Which of 14 gallium-doped crystals has a maximum gap near the Fermi level of 1.43 eV, within 0.07 eV? The maximum gap near the Fermi level is calculated with r2SCAN in GPAW 26.7.0, one candidate at a time. Each candidate's change in volume per atom, taken from earlier calculations, is listed below.

| candidate | crystal structure | defect | change in volume (%) |
|---|---|---|---|
| Cd4Se3S | P-43m | Ga-doped, cell of 32 atoms | -0.2 |
| ZnTe | zinc blende | Ga-doped, cell of 32 atoms | 1.4 |
| ZnCdSe2 | P3m1 | Ga-doped, cell of 32 atoms | 1.3 |
| AlF3 | R-3c | Ga-doped, cell of 32 atoms | 1.2 |
| GeC | P3m1 | Ga-doped, cell of 30 atoms | 0.5 |
| SiGe5 | C2/m | Ga-doped, cell of 24 atoms | 0.2 |
| SiC | zinc blende | Ga-doped, cell of 32 atoms | 1.4 |
| HfSiC2 | R3m | Ga-doped, cell of 28 atoms | 1.3 |
| Si3Ge | P-4m2 | Ga-doped, cell of 32 atoms | 0.5 |
| C | Ia-3 | Ga-doped, cell of 32 atoms | 6.2 |
| Si7Sn | P-4m2 | Ga-doped, cell of 32 atoms | 0.5 |
| CdAs2 | I4_122 | Ga-doped, cell of 24 atoms | -0.7 |
| ZrSiC2 | R3m | Ga-doped, cell of 28 atoms | 1.3 |
| Si3Ge4Sn | P-43m | Ga-doped, cell of 32 atoms | -1.4 |

For gallium-doped crystals, earlier results link a larger change in volume per atom mostly to a larger maximum gap near the Fermi level. The next candidate is picked accordingly.

1. The first run, for Ga-doped Si3Ge, gives 0.50 eV.
2. Too low. Next is Ga-doped ZnCdSe2, whose change in volume per atom is larger (1.3 %). Result: 0.84 eV.
3. Below the target, so a larger change in volume per atom is needed: Ga-doped ZnTe, at 1.4 %, gives 1.38 eV.

So this crystal is the one sought.